Solving for biaxial strain in the (0001) plane: the volume per atom of FeCoSn2 (P6/mmm)

Which biaxial strain in the (0001) plane yields a volume per atom of 17.35 Å³ (within 0.05 Å³) for FeCoSn2 (P6/mmm)? We answer with MACE-MPA-0 calculations in MACE 0.3.16. Runs are possible at 0, +1.2, +2.4 and +3.6 %, and at no other setting.

We begin with +3.6 %. The result is 18.36 Å³.

The current result is too high. We use the fact that stretching a crystal usually gives it more volume and choose +2.4 % as the next setting. This run gives 18.03 Å³.

Through the last two results, a straight line hits the target near -0.1 %. At 0 %, the nearest setting we can use, we get 17.38 Å³.

We accept this result, since it falls within the tolerance around the target 17.35 Å³. The search ends after three runs.